# Screening of crystals with the zinc-blende structure for a target band gap

The band gap of 9 crystals with the zinc-blende structure is computed candidate by candidate at the MS2 level in GPAW until a value of 3.644 eV within 0.070 eV is obtained. All calculations were carried out on structures previously relaxed with r2SCAN. Known values of the mean atomic mass are given for all candidates in the following table.

```json
[
  {"candidate": "ZnN", "mean atomic mass (u)": 39.69},
  {"candidate": "SnTe", "mean atomic mass (u)": 123.16},
  {"candidate": "SiGe", "mean atomic mass (u)": 50.36},
  {"candidate": "AlN", "mean atomic mass (u)": 20.49},
  {"candidate": "SnC", "mean atomic mass (u)": 65.36},
  {"candidate": "GaN", "mean atomic mass (u)": 41.87},
  {"candidate": "GaSb", "mean atomic mass (u)": 95.74},
  {"candidate": "SiSn", "mean atomic mass (u)": 73.40},
  {"candidate": "InAs", "mean atomic mass (u)": 94.87}
]
```

For crystals with the zinc-blende structure, it is known from earlier results that the band gap is mostly smaller where the mean atomic mass is higher. This relation is applied when candidates are chosen.

ZnN is calculated first and gives 0.000 eV. As the result is too low, AlN is calculated next, its mean atomic mass of 20.49 u being lower. It yields 3.636 eV. The target of 3.644 eV is met by AlN, for which 3.636 eV is obtained after two runs.